Finding the share of Ir replaced by Ag at which Ir (fcc) reaches a target volume per atom

At what share of Ir replaced by Ag does Ir (fcc) reach a volume per atom of 17.78 Å³, within 0.20 Å³? Calculations with PET-OMat-S in UPET 0.3.1 can answer that, as follows. Only the following settings can be run: 0, 25, 50, 75 and 100 %.

Starting at 75 %, the calculation gives 16.73 Å³.

The value is below the target. With only one point the direction is unknown, so I tried 100 % next, which gives 17.86 Å³.

This result is close enough to 17.78 Å³, and the search ends after two runs.